Among 12 films with (110) faces, one with an ionisation energy of 3.037 eV, within 0.200 eV, was sought by calculating candidates in sequence with the unnamed plane-wave code and HISS. All structures had first been relaxed using HSE06.

I list below the band gap of the candidates, as known from earlier calculations.

```json
[
  {"candidate": "Ti3Pb2O8(110)", "crystal structure": "C2/m", "film": "10.6 Å", "band gap (eV)": 4.4},
  {"candidate": "MoO2(110)", "crystal structure": "fluorite", "film": "8.7 Å", "band gap (eV)": 2.9},
  {"candidate": "Cd2SeS(110)", "crystal structure": "I-42d", "film": "8.4 Å", "band gap (eV)": 2.8},
  {"candidate": "TiO2(110)", "crystal structure": "Pbcn", "film": "7.0 Å", "band gap (eV)": 5.3},
  {"candidate": "Sr2ZnAsP(110)", "crystal structure": "Cmc2_1", "film": "16.3 Å", "band gap (eV)": 1.5},
  {"candidate": "Ba3ZnN2O(110)", "crystal structure": "P4/mmm", "film": "11.5 Å", "band gap (eV)": 1.7},
  {"candidate": "CuBSe2(110)", "crystal structure": "I-42d", "film": "7.4 Å", "band gap (eV)": 2.6},
  {"candidate": "CdSn4Se5(110)", "crystal structure": "I4/m", "film": "13.2 Å", "band gap (eV)": 1.1},
  {"candidate": "HfO2(110)", "crystal structure": "Pca2_1", "film": "10.9 Å", "band gap (eV)": 5.9},
  {"candidate": "MgHgTe2(110)", "crystal structure": "I-42d", "film": "13.7 Å", "band gap (eV)": 2.3},
  {"candidate": "ZrO2(110)", "crystal structure": "P2_1/c", "film": "7.3 Å", "band gap (eV)": 6.2},
  {"candidate": "Pb7Se2S5(110)", "crystal structure": "C2/m", "film": "8.2 Å", "band gap (eV)": 1.9}
]
```

The choice was guided by earlier results for films with (110) faces, in which a larger band gap mostly came with a higher ionisation energy.

1. I began with TiO2(110), which gave 9.282 eV.
2. The value was too high. Sr2ZnAsP(110) has a smaller band gap (1.5 eV) and gave 3.102 eV.

With this result inside the tolerance, this crystal is the one sought, found after two runs.